This section determines, by PBEsol calculations in Quantum ESPRESSO, the share of Y replaced by Hf that brings the bulk modulus of YB2 (P6/mmm) to 228 GPa within 5 GPa. The set of permitted settings is restricted to 0, 33.3, 66.7 and 100 %.

Starting at 100 %, the result is 264 GPa. With 33.3 %, the next run gives 200 GPa. This setting was chosen because the first run, made at the outermost available setting, gave a value above the target, which leaves settings on one side only. A straight line through the two most recent runs puts the target at roughly 62 %. The next run uses 66.7 %, the closest possible setting, and yields 231 GPa. The result lies within the tolerance, so the search ends here.